Among 9 crystals that contain fluorine, I look for one whose maximum zone-centre phonon frequency without LO shift is 1653.52 cm⁻¹ within 40.00 cm⁻¹. Each candidate gets its own PW91 calculation in SIESTA. Earlier calculations provide the mean nearest-neighbour distance for all candidates, as follows.

| candidate | mean nearest-neighbour distance (Å) |
|---|---|
| InH2F (P4/mmm) | 1.973 |
| TaPF (Cmmm) | 2.299 |
| ScH2F (P4/mmm) | 1.964 |
| CuSbF4 (Cmmm) | 2.142 |
| GaH2F (P4/mmm) | 1.799 |
| CaLiAlF6 (P312) | 1.910 |
| LiZnAlF6 (P312) | 1.886 |
| Au4NF (P-43m) | 2.038 |
| MnF2 (rutile) | 2.104 |

The choice follows what earlier results show for crystals that contain fluorine, namely that the maximum zone-centre phonon frequency without LO shift tends to fall as the mean nearest-neighbour distance rises.

The first candidate is CaLiAlF6, with a maximum zone-centre phonon frequency without LO shift of 556.18 cm⁻¹.

Since this falls short, the next candidate should have a smaller mean nearest-neighbour distance. I choose GaH2F, at 1.799 Å, and get 1652.99 cm⁻¹.

That matches the target of 1653.52 cm⁻¹ within the tolerance, and I stop after two runs.